Among 10 crystals of space group P4/mmm, we look for one with a longitudinal speed of sound of 3.673 km/s, within 0.200 km/s, calculating the longitudinal speed of sound with PBE in GPAW for one candidate at a time.

We start from the mean atomic mass, known in advance for all candidates:

```
candidate  mean atomic mass (u)
BaSrZr2O6                 50.34
MgSnTe2                   99.55
CuGePF                    46.54
Y2ZnRh                    86.53
LiAgCl2                   46.43
MgSnSe2                   75.24
TiNbC2                    41.20
TaNbGe2                  104.78
ZrCrN2                    42.81
MgSnS2                    51.78
```

Earlier work on crystals of space group P4/mmm shows that their mean atomic mass and longitudinal speed of sound mostly move in opposite directions: a higher mean atomic mass tends to mean a lower longitudinal speed of sound. This informs our choice.

1. We begin with MgSnSe2, whose longitudinal speed of sound comes out at 4.274 km/s.
2. This is too high, so we turn to a crystal with a higher mean atomic mass: Y2ZnRh, whose mean atomic mass is 86.53 u. It gives 4.246 km/s.
3. Since the value is too high, the next candidate should have a higher mean atomic mass. We chose MgSnTe2, with 99.55 u, and found 3.723 km/s.

That result lies within the tolerance, which makes this crystal the one sought. The search took three runs in total.